Finding a crystal with a chosen maximum atomic spin moment among crystals of three elements

We look for a crystal among 9 crystals of three elements whose maximum atomic spin moment is 3.850 μB, to within 0.100 μB. Each candidate is calculated in turn with HSEsol, using the unnamed plane-wave code. The table below gives the volume per atom of the candidates, as obtained in earlier calculations.

| candidate | structure | volume per atom (Å³) |
|---|---|---|
| Fe2PtSn | F-43m | 14.76 |
| MnFe2Pt5 | I4/mmm | 14.44 |
| TiVO4 | P2_12_12_1 | 10.15 |
| Fe2PdPt5 | I4/mmm | 14.31 |
| Zn2Ni5Cu | I4/mmm | 11.02 |
| Fe2CoSn | F-43m | 13.38 |
| Cr2AlN | P6_3/mmc | 11.50 |
| Fe2NiPt5 | I4/mmm | 13.94 |
| Fe2CoPt5 | I4/mmm | 14.03 |

The choice of candidates is guided by earlier results for crystals of three elements, in which a larger volume per atom mostly came with a larger maximum atomic spin moment. The first candidate is Fe2CoPt5, and its maximum atomic spin moment comes out as 3.701 μB. This is too low, so a crystal with a larger volume per atom is next: Fe2PdPt5, whose volume per atom is 14.31 Å³. It gives 3.819 μB. It matches the target of 3.850 μB within the tolerance, and the search stops after two runs.